# A target effective electron mass among crystals that contain molybdenum

Task: find, among 8 crystals that contain molybdenum, a crystal whose effective electron mass is 0.60 mₑ (tolerance 0.05 mₑ). Method: PBE, program: CP2K, one candidate per run. The geometries come from an earlier relaxation with PBEsol. The table gives the band gap of the candidates, taken from earlier calculations.

| candidate | structure | band gap (eV) |
|---|---|---|
| BaMgWMoO8 | I-4 | 3.3 |
| BaSrWMoO8 | I-4 | 4.1 |
| BaCdWMoO8 | I-4 | 2.7 |
| In6MoO12 | R-3 | 2.1 |
| W3MoO12 | P4 | 0.6 |
| HfFe2MoSb2 | R3m | 0.4 |
| CaCdMo2O8 | I-4 | 2.7 |
| Na2MoSnO6 | R-3 | 2.3 |

Within crystals that contain molybdenum, earlier results show that candidates with a larger band gap mostly have a larger effective electron mass. The next candidate is chosen accordingly.

1. The first candidate is W3MoO12. Its effective electron mass comes out at 0.24 mₑ.
2. The last result is too low, so the next candidate has a larger band gap: In6MoO12, with 2.1 eV. It gives 0.26 mₑ.
3. Since the value is below the target, we move to a larger band gap and take BaCdWMoO8, whose band gap is 2.7 eV. The result is 0.90 mₑ.
4. Fitting a straight line to the last two results gives a band gap of roughly 2.4 eV. Of those left, Na2MoSnO6 (2.3 eV) is nearest, and its value is 0.69 mₑ.

After four runs, the search stops here. The rule and the results so far place the band gap of the wanted crystal between 2.1 eV and 2.3 eV. No untried candidate has a band gap in that range. The closest value came from Na2MoSnO6, with 0.69 mₑ.